Among 12 crystals that contain iridium, one with a formation energy of -0.727 eV/atom (tolerance 0.040 eV/atom) is sought. The formation energy is calculated candidate by candidate using PBEsol in VASP. Each candidate's mean atomic mass is available beforehand and is given in the table.

| candidate | structure | mean atomic mass (u) |
|---|---|---|
| AlPtIr | P3m1 | 138.09 |
| Co5Ir3 | Cmm2 | 108.92 |
| IrRu3O8 | P2/m | 51.95 |
| MgGa6Ir6 | P6/mmm | 122.77 |
| MgIr4O8 | R3m | 70.86 |
| TlIr2Pb2 | P-3m1 | 200.64 |
| NiIrGe2 | P2_1/c | 99.04 |
| Co5NiIr2 | C2/m | 92.22 |
| TiAlIrRu | P4mm | 92.03 |
| Y4Cu3Ir | Im-3m | 92.31 |
| Ir3RuSi3Ge | R3 | 104.33 |
| Ta3AlCo6Ir2 | Cm | 108.99 |

Earlier results for crystals that contain iridium show that those with a higher mean atomic mass mostly have a higher formation energy, which guides the choice of candidate.

Starting with AlPtIr, the result is -0.549 eV/atom. The result exceeds the target, so a crystal with a lower mean atomic mass is needed. MgGa6Ir6, with 122.77 u, gives -0.272 eV/atom. The result for MgGa6Ir6 moved away from the target, against the rule of thumb, so the mean atomic mass is not all that counts. As the result is too high, the search moves to a lower mean atomic mass, choosing MgIr4O8 (70.86 u). This gives -0.715 eV/atom. With this result the crystal sought has been found, and the search ends.